Goal: among 12 crystals of space group P3m1 that contain phosphorus, find one with a shear modulus of 45.2 GPa within 3.0 GPa. Each candidate is calculated in turn with PET-OMat-S using UPET.

Earlier calculations give the formation energy of each candidate:

```
candidate	formation energy (eV/atom)
In3As2P	-0.2261
In3Sb2P	-0.1050
Al2GaP3	-0.5592
Al3Ga3As5P	-0.4142
Al2BiP	-0.1341
Ta2WMoP4	-0.7212
Ga4In2As3P3	-0.2771
Ga3AsPN	-0.1706
In3Bi2P	0.0173
AlBPN	-0.7740
Al2Ga6AsP7	-0.4457
AlGaBiP	-0.1257
```

Among crystals of space group P3m1 that contain phosphorus, earlier results show that a higher formation energy mostly goes with a lower shear modulus, and the choice follows this.

With In3Sb2P as the starting point, the result is 20.4 GPa.

With the value too low, Ga4In2As3P3 is tried next for its lower formation energy of -0.2771 eV/atom. Result: 33.9 GPa.

Drawing a straight line through the last two points suggests a formation energy of roughly -0.4212 eV/atom, so Al3Ga3As5P (-0.4142 eV/atom) is next. It gives 40.3 GPa.

From the last two results, a straight line points to a formation energy near -0.5192 eV/atom. Running Al2GaP3, at -0.5592 eV/atom, gives 48.3 GPa.

Linear estimate: a formation energy near -0.5030 eV/atom. The closest remaining candidate is Al2Ga6AsP7 at -0.4457 eV/atom, which yields 46.6 GPa.

That matches the target of 45.2 GPa, so this is the crystal the search was looking for. Total: five runs.